Adjustment of pressure to reach a prescribed density for HfO2 (P2_1/c)

At which pressure does the density of HfO2 (P2_1/c) come to 10.66 g/cm³, within 0.04 g/cm³? This is answered by PBEsol calculations carried out in VASP 6.6.1. Results can be obtained at 0, 3, 6 and 12 GPa and at no intermediate or additional settings.

The first run, at 0 GPa, gives 10.33 g/cm³. It is known that pressure raises the density. With the current value too low, 3 GPa was therefore chosen next, and 10.50 g/cm³ was obtained. From a straight line through the last two results, the target is expected at about 5.8 GPa. The run at 6 GPa, the nearest possible, gives 10.68 g/cm³. This is within the tolerance, and the search ends.